The search covers 10 crystals that contain selenium. The goal is a minimum direct gap of 0.70 eV, within 0.04 eV. One by one, candidates get an r2SCAN+D3(BJ) calculation in VASP. For each candidate, the mean nearest-neighbour distance comes from earlier calculations. They are listed here.

```
candidate    structure  mean nearest-neighbour distance (Å)
WMoSe4              Cm                               2.5262
MoTeSe           P-3m1                               2.5975
Ga8Se7S             Pm                               2.4251
La2SeCl2F2        R-3m                               2.6839
Sb2Te2Se          C2/m                               2.9016
BeCd5Se3S3        P3m1                               2.4690
BiSb3Te2Se4         Pm                               2.8183
Hf4TiSe8S2        P3m1                               2.6152
In2TeSe             Cm                               2.7096
ZrSe2        CdI2 type                               2.6889
```

Among crystals that contain selenium, a larger mean nearest-neighbour distance mostly goes with a smaller minimum direct gap, according to earlier results. The search uses this to pick the next candidate. We start with ZrSe2. The result is 1.34 eV. To bring the value down, we need a larger mean nearest-neighbour distance. BiSb3Te2Se4 has 2.8183 Å and gives 0.68 eV. That matches the target of 0.70 eV. The search ends here, after two runs.